## Searching films that contain indium for a wanted band gap

The goal is a band gap of 1.489 eV, within 0.060 eV. The candidates are 12 films that contain indium. We compute them one by one using r2SCAN in VASP. We start from what earlier calculations give us. That is the mean nearest-neighbour distance of every candidate, listed below.

| candidate | crystal structure | film | mean nearest-neighbour distance (Å) |
|---|---|---|---|
| Al2In(11-20) | CdI2 type | 6.0 Å | 2.83 |
| InAlN2(010) | Cm | 6.6 Å | 1.90 |
| In2AsP(11-20) | R-3m | 5.9 Å | 2.72 |
| InNi3Bi(11-20) | P-6m2 | 6.4 Å | 2.52 |
| In2Ni3Sb2(001) | C2/m | 14.9 Å | 2.53 |
| InCd2CuS4(100) | I-42m | 11.3 Å | 2.39 |
| LiIn(110) | CsCl type | 14.2 Å | 2.97 |
| Ga2InSbAs2(100) | Imm2 | 4.2 Å | 2.48 |
| Ga2InSb3(010) | Imm2 | 13.5 Å | 2.68 |
| InBP2(11-20) | P3m1 | 7.2 Å | 2.09 |
| In4AsP3(010) | Cm | 8.4 Å | 2.53 |
| Ga2InAsP2(010) | Cm | 6.0 Å | 2.39 |

Among films that contain indium, earlier results link the two properties. A larger mean nearest-neighbour distance mostly comes with a smaller band gap. That guides the next choice. The first candidate is InBP2(11-20). Its band gap comes out at 0.871 eV. The value is below the target. Next comes a crystal with a smaller mean nearest-neighbour distance: InAlN2(010), at 1.90 Å. Its result is 1.480 eV. This meets 1.489 eV within the tolerance. So the search has found its crystal.